## Searching crystals that contain bromine for a crystal with the wanted maximum zone-centre phonon frequency without LO shift

The task is to find, among 13 crystals that contain bromine, one whose maximum zone-centre phonon frequency without LO shift is 128 cm⁻¹, within 20 cm⁻¹. I calculate candidates one by one with PBEsol in VASP 6.6.1. For each candidate, the mean atomic mass is already known. The table gives it.

| candidate | mean atomic mass (u) |
|---|---|
| Sc2BiBrO4 (P4/mmm) | 55.3 |
| Li6Br3N (Fm-3m) | 29.5 |
| Na2CuBr3 (P-3m1) | 58.2 |
| Cu2BrCl (P3m1) | 60.6 |
| Rb2SnBr4Cl2 (I4/mmm) | 75.6 |
| Cu2IBr (R3m) | 83.5 |
| K2PtBr4 (P4/mmm) | 84.7 |
| Sr2CuBrO2 (R-3m) | 58.4 |
| Cs3Rb2I3Br2 (I4/mmm) | 111.0 |
| AgBr (rock salt) | 93.9 |
| Na3LiBr4 (P-43m) | 49.4 |
| K2Ca2BrCl5 (Cmmm) | 41.6 |
| Cs2NaBr3 (P-3m1) | 88.1 |

For crystals that contain bromine, earlier results show the maximum zone-centre phonon frequency without LO shift mostly falling as the mean atomic mass rises. I use this to pick the next candidate. The first candidate is Sr2CuBrO2, with a maximum zone-centre phonon frequency without LO shift of 645 cm⁻¹. Since the result lies above the target, I pick Cs3Rb2I3Br2, whose mean atomic mass is higher at 111.0 u. It gives 87 cm⁻¹. Since the result lies below the target, I pick Cs2NaBr3, whose mean atomic mass is lower at 88.1 u. It gives 141 cm⁻¹. This meets the target 128 cm⁻¹ within the tolerance, and the search ends with this crystal.